Which of these 9 crystals of space group Cm has a minimum optical phonon frequency of 190 cm⁻¹, within 4 cm⁻¹? We calculate the minimum optical phonon frequency with PET-OMat-S in UPET, one candidate at a time.

For each candidate, the bulk modulus is known from previous calculations. We list these values first.

| candidate | bulk modulus (GPa) |
|---|---|
| ScAl4GaN6 | 177 |
| Si8Ge5C3 | 90 |
| Al2In6SbN7 | 97 |
| Ga6SbAs5 | 54 |
| Nb5VN3 | 237 |
| SiGe3Sn2 | 51 |
| Al3Ga2Sb2As3 | 56 |
| Ga8In2Sb5As5 | 48 |
| GaIn2As2N | 68 |

For crystals of space group Cm, earlier results give a useful rule: the bulk modulus and the minimum optical phonon frequency mostly rise together, so a higher bulk modulus points to a higher minimum optical phonon frequency. We let this guide the search.

Our first calculation is for Ga8In2Sb5As5, with a result of 30 cm⁻¹.

To bring the result up, we pick a crystal with a higher bulk modulus, namely ScAl4GaN6 at 177 GPa. The calculation gives 187 cm⁻¹.

That is within the tolerance, so this crystal is the one we wanted.